Cadmium-doped crystals selected by their change in volume per atom

Using r2SCAN in VASP 6.6.1, we calculate the change in volume per atom of 11 cadmium-doped crystals one at a time until one reaches 2.02 %, within 0.10 %.

As a starting point, the following table gives the distance to the site's neighbours of each candidate, taken from earlier calculations.

| candidate | crystal structure | defect | mean distance to neighbours (Å) |
|---|---|---|---|
| GaB2As3 | P3m1 | Cd-doped, cell of 48 atoms | 2.4736 |
| MgAg | CsCl type | Cd-doped, cell of 32 atoms | 2.8912 |
| InPt7 | Fm-3m | Cd-doped, cell of 64 atoms | 2.8199 |
| Ba2AgSb | Heusler | Cd-doped, cell of 32 atoms | 3.6818 |
| Li2WSnO6 | R3 | Cd-doped, cell of 40 atoms | 2.1511 |
| InAlSb2 | R3m | Cd-doped, cell of 28 atoms | 2.8141 |
| AlInAs2 | P-3m1 | Cd-doped, cell of 36 atoms | 2.7841 |
| In4As3P | P-4m2 | Cd-doped, cell of 32 atoms | 2.6101 |
| Al4GeO8 | C2/m | Cd-doped, cell of 26 atoms | 2.1790 |
| Hf5Al2C3 | R-3m | Cd-doped, cell of 30 atoms | 3.1658 |
| AlCo | CsCl type | Cd-doped, cell of 32 atoms | 2.5341 |

The choice of candidates is guided by earlier results for cadmium-doped crystals, in which a larger distance to the site's neighbours usually came with a smaller change in volume per atom.

1. A first calculation on Cd-doped AlInAs2 yields 1.25 %.
2. Since the value is too low, we move to a crystal with a smaller distance to the site's neighbours, namely Cd-doped In4As3P at 2.6101 Å. Its result is −0.17 %.
3. The value for Cd-doped In4As3P went away from the target rather than toward it. Clearly the distance to the site's neighbours is not the whole story, and the search continues. As the value is too low, the next candidate should have a smaller distance to the site's neighbours. For Cd-doped Li2WSnO6, with 2.1511 Å, the calculation gives 3.30 %.
4. A straight line through the last two results puts the target at a distance to the site's neighbours of about 2.3204 Å. Among the remaining candidates, Cd-doped Al4GeO8 comes nearest, at 2.1790 Å, and it gives 5.98 %.
5. Against the guiding tendency, Cd-doped Al4GeO8 ends up further from the target, a reminder that the distance to the site's neighbours is not all that counts. We carry on. As the value is too high, the next candidate should have a larger distance to the site's neighbours. For Cd-doped AlCo, with 2.5341 Å, the calculation gives 2.02 %.

The search thus ends with this crystal, which matches the target of 2.02 % within the tolerance. In total it took five runs.